Finding a target bulk modulus among crystals of space group Cm that contain nitrogen

Goal: pick, from 10 crystals of space group Cm that contain nitrogen, a crystal with a bulk modulus of 184 GPa within 5 GPa. The bulk modulus comes from MACE-MPA-0 runs in MACE, one candidate at a time. The table below lists the formation energy of each candidate from earlier calculations.

| candidate | formation energy (eV/atom) |
|---|---|
| Sc2AlGaIn2N6 | −0.8448 |
| Sc3AlIn3N7 | −0.8346 |
| Zr3Ti3WN7 | −1.4833 |
| Al4As2PN | −0.5581 |
| Al4PN3 | −1.0321 |
| ZrNb2CrN4 | −0.8834 |
| Zr2Nb3Si2N3 | −0.8932 |
| Ti5Mo2C3N4 | −1.1408 |
| Zr3Ti3CrN7 | −1.5145 |
| Zr3Ti3MoN7 | −1.5122 |

Earlier results show a trend within crystals of space group Cm that contain nitrogen. A higher formation energy mostly comes with a lower bulk modulus, which points to the next candidate.

Starting with ZrNb2CrN4, we obtain 262 GPa. Too high. The next choice is Al4As2PN, with a higher formation energy of −0.5581 eV/atom, and it returns 89 GPa. A straight line through the last two results puts the target at a formation energy of about −0.7367 eV/atom. The closest remaining candidate is Sc3AlIn3N7, at −0.8346 eV/atom, and it gives 181 GPa. The result lies within the tolerance, so this is the crystal we look for, found after three runs.